Target effective electron mass among crystals of space group C2

This search looked among 12 crystals of space group C2 for one with an effective electron mass of 0.35 mₑ, within 0.04 mₑ, calculating one candidate after another with PBEsol in GPAW 26.7.0.

For each candidate the band gap was known from earlier calculations, as listed in the following table.

```
candidate    band gap (eV)
Si3Sn3N8               1.2
YScSi2O7               4.8
Lu3Y3Ta2O14            3.4
HfSi3O8                5.2
ZrSi2Ge3N8             1.7
K2Hg3Sn2S8             1.3
Zn4Te2SeS              0.9
ScInSi2O7              3.6
ZrSiO4                 5.0
Al3InHg2Se8            1.3
CdPb2Te3               0.6
Zn6Te5Se               1.1
```

Earlier results for crystals of space group C2 showed that those with a larger band gap mostly had a larger effective electron mass. This guided the choice of candidates.

First, CdPb2Te3 was calculated: 0.21 mₑ. Since the value fell short of the target, Zn6Te5Se, with its larger band gap of 1.1 eV, was taken next, giving 0.08 mₑ. Against the rule of thumb, Zn6Te5Se took the result further from the target. The band gap was clearly not the only factor, and the search continued. Since the value fell short of the target, ZrSi2Ge3N8, with its larger band gap of 1.7 eV, was taken next, giving 0.35 mₑ. The crystal sought had been found, after three runs.